The question is which share of S replaced by Br brings the maximum gap near the Fermi level of Li2NbAgS4 (P-42m) to 1.674 eV, within 0.008 eV. Calculations with PBEsol in VASP answer it. Runs are possible only at 0, 6.25, 12.5 and 25 %.

The first run, at 25 %, gives 1.617 eV.

The first setting lay at the edge of the range. The resulting value was too low. The search could only continue in one direction. It continued with 6.25 %. The value there is 1.674 eV.

This is close enough to 1.674 eV. The search is complete.